The target is a transverse strain of -0.41 % for SiGeO4 (C2), within 0.04 %. The setting to vary is the strain along [100] under uniaxial stress. Each run uses PBE in GPAW 26.7.0. The available settings are -1.5, -0.75, +0.75 and +1.5 %. No others can be used.

At -1.5 %, the first run yields 0.43 %. The value so far is too high. We know that a crystal that is stretched in one direction usually shrinks across it. The next setting is therefore -0.75 %. It gives 0.21 %. Draw a straight line through the last two points. It meets the target near +1.36 %. At +1.5 %, the closest setting, we get -0.39 %. That lies within the tolerance. The search took three runs.